Finding the right share of Si replaced by Ge for a target lattice parameter a in Co3IrSi4 (R3)

Using PBE in VASP, I looked for the share of Si replaced by Ge at which the lattice parameter a of Co3IrSi4 (R3) equals 6.4450 Å to within 0.0020 Å. Only the following settings could be computed: 0, 6.25, 12.5 and 25 %.

At 0 %, the result is 6.4040 Å. Because I had started at an extreme setting and fallen short, there was only one direction left to go. I moved to 12.5 % and obtained 6.4242 Å. The linear estimate from the last two runs is about 25.4 %. The nearest setting I can use is 25 %, which gives 6.4443 Å. Since this is within the tolerance, there was no need for another run.